### Finding the biaxial strain in the (0001) plane that gives W4Se7S (P3m1) a target mean nearest-neighbour distance

We want to find the biaxial strain in the (0001) plane at which W4Se7S (P3m1) has a mean nearest-neighbour distance of 2.517 Å, to within 0.001 Å, using PBE+D3(BJ) in GPAW 26.7.0. Because runs can only be done at -2, -1, 0, +1 and +2 %, the question has to be settled at one of these settings.

The first run, at +1 %, gives 2.519 Å. Our current value is too high. Physics points the way here: stretching a crystal usually moves its atoms apart. Following that, we moved to −1 % and obtained 2.507 Å.

Since the results at −1 % and +1 % bracket the target, we try 0 %, which lies between them, and get 2.513 Å. The search ends without a setting that meets the tolerance. The target of 2.517 Å lies between the results for the neighbouring settings 0 % and +1 %, but neither comes close enough. The nearer of the two is +1 %, with 2.519 Å, and a straight line between the two results reaches the target at about +0.7 %.